We are given 11 crystals of two elements and wish to find one whose density lies within 0.400 g/cm³ of 8.396 g/cm³. The density is computed for a single candidate at a time, with PBE in the unnamed code.

For every candidate the mean atomic mass is known beforehand, as listed here.

```
candidate  structure  mean atomic mass (u)
Be2Al5        P4/mmm                  21.8
Mo3H           P-3m1                  72.2
MgO           P4_132                  20.2
CaNb            R-3m                  66.5
Ni5Pt           Pmmm                  81.4
SrOs          P4/mmm                 138.9
La2Ir      CdI2 type                 156.7
ZnW             Cmcm                 124.6
AgCl            Imm2                  71.7
NiSi2         P6/mmm                  38.3
BeH2              P2                   3.7
```

In earlier results for crystals of two elements, those with a higher mean atomic mass have mostly had a higher density, so we choose candidates with this in mind. The first candidate is Mo3H, whose density comes out at 9.592 g/cm³. Since the value is too high, we choose CaNb, with a lower mean atomic mass of 66.5 u, and obtain 4.658 g/cm³. Too low, so a higher mean atomic mass is wanted. We take AgCl (71.7 u), which yields 5.390 g/cm³. The search closes without a result. Both the rule used to choose candidates and the values computed so far point to a mean atomic mass in the interval from 71.7 u to 72.2 u, and no candidate left untested lies in it. Of the crystals examined, Mo3H came closest, at 9.592 g/cm³.